Finding the biaxial strain in its plane at which WSeS (single layer) reaches a target mean nearest-neighbour distance

The task is to find the biaxial strain in its plane at which WSeS (single layer) has a mean nearest-neighbour distance of 2.4737 Å, to within 0.0020 Å. Calculations with MACE-MPA-0, performed in MACE, provide the answer. Each run must use one of the following settings: -1.5, 0, +1.5 and +3 %.

The run at -1.5 % serves as a starting point and gives 2.4554 Å. It is known that stretching a crystal usually moves its atoms apart. With the present value too low, the search therefore continues with +1.5 %, and the result is 2.4749 Å. This result lies within the tolerance of the target, and the search ends here. If one interpolates between the runs, the value 2.4737 Å itself corresponds to a setting of about +1.32 %.